The task is to find, among 13 crystals that contain aluminium, a crystal with an effective hole mass of 1.939 mₑ, to within 0.070 mₑ. Each candidate is calculated separately with r2SCAN in VASP 6.6.1. Structure relaxation was done separately, with PBE, before these runs.

The following table gives the minimum direct gap of the candidates, taken from earlier calculations.

<table>
<tr><th>candidate</th><th>structure</th><th>minimum direct gap (eV)</th></tr>
<tr><td>Al2BN3</td><td>Immm</td><td>3.9</td></tr>
<tr><td>Al3Ga2SbAs4</td><td>R3m</td><td>0.3</td></tr>
<tr><td>AlGaO3</td><td>R3c</td><td>4.4</td></tr>
<tr><td>Al6Sb2As3P</td><td>P3m1</td><td>0.8</td></tr>
<tr><td>ScAlInN3</td><td>Imm2</td><td>2.4</td></tr>
<tr><td>RbAlO2</td><td>Pna2_1</td><td>4.4</td></tr>
<tr><td>Sc2Al3BN6</td><td>P3m1</td><td>2.6</td></tr>
<tr><td>AlGaS3</td><td>R-3</td><td>2.1</td></tr>
<tr><td>AlIn5N6</td><td>P31m</td><td>0.5</td></tr>
<tr><td>GaAl3N4</td><td>P3m1</td><td>3.7</td></tr>
<tr><td>Zn2AlCuSe4</td><td>I-42m</td><td>1.3</td></tr>
<tr><td>Al4AsP3</td><td>Amm2</td><td>1.8</td></tr>
<tr><td>LuSc2AlO6</td><td>R3</td><td>5.0</td></tr>
</table>

Among crystals that contain aluminium, a larger minimum direct gap has mostly gone with a larger effective hole mass in earlier results. The search uses this to choose candidates.

1. Starting with Al3Ga2SbAs4, we get 0.181 mₑ.
2. This is too low, so the next candidate has a larger minimum direct gap: AlGaO3, with 4.4 eV. It gives 1.500 mₑ.
3. Since the value is below the target, the next choice is LuSc2AlO6, whose minimum direct gap is larger at 5.0 eV. The result is 1.998 mₑ.

The calculation for LuSc2AlO6 gives 1.998 mₑ, which meets the target. In total the search needed three runs.